At which biaxial strain in the (10-10) plane does the strain normal to the plane of TiWC (P3m1) come to -1.5 %, within 0.2 %? This is answered with PBEsol in VASP. Values can be obtained at -2, -1, +1 and +2 %, but not in between.

At +1 %, the first run gives -0.7 %.

The result so far is too high. Since a crystal that is stretched in a plane usually gets thinner across it, the next setting is +2 %. It gives -1.4 %.

The result is close enough to the target. The search took two runs.